For MgZnSiO4 (Imma), we search for the biaxial strain in the (001) plane that gives a density of 4.401 g/cm³ within 0.006 g/cm³, using PBEsol in VASP. Runs exist only at the following settings: -1.6, -0.8, 0, +0.8 and +1.6 %.

Starting at +1.6 %, the calculation gives 4.312 g/cm³. The value so far is too low. Since stretching a crystal usually lowers its density, the search moves to +0.8 %, which gives 4.341 g/cm³. A straight line through the two latest runs hits the target at roughly -0.86 %. At -0.8 %, the nearest available setting, the result is 4.404 g/cm³. With this result inside the tolerance, the search is complete.